From 12 crystals of two elements, find one with a band gap of 1.595 eV, to within 0.200 eV. Candidates are calculated singly with G0W0@PBEsol in VASP. The crystal structures were relaxed beforehand with another method, rVV10.

For all candidates, the mean atomic mass is given below:

| candidate | structure | mean atomic mass (u) |
|---|---|---|
| GeS | Pnma | 52.3 |
| MoTe2 | R3m | 117.0 |
| GeSe | Pnma | 75.8 |
| BN | P6_3/mmc | 12.4 |
| MgO | P4/mmm | 20.2 |
| BN | P-6m2 | 12.4 |
| GaSe | R3m | 74.3 |
| PbO | P4/nmm | 111.6 |
| MoS2 | R3m | 53.4 |
| MoSe2 | P6_3/mmc | 84.6 |
| GeS | Cmcm | 52.3 |
| GeSe | wurtzite | 75.8 |

Guide for the choice: in earlier results for crystals of two elements, the band gap is mostly smaller where the mean atomic mass is higher.

First comes GeSe (wurtzite). Its band gap is 1.150 eV.

The result lies below the target, so GaSe, whose mean atomic mass is lower at 74.3 u, is tried. It gives 1.340 eV.

Too low. Next is MoS2, chosen for its lower mean atomic mass of 53.4 u, and it gives 1.331 eV.

The rule of thumb fails for MoS2, whose result moved away from the target. Since mean atomic mass does not settle it alone, the search goes on. To bring the value up, GeS (Pnma) is taken next, since its mean atomic mass is lower (52.3 u). The result is 1.675 eV.

Here the crystal meets the target of 1.595 eV, and no further candidates need checking.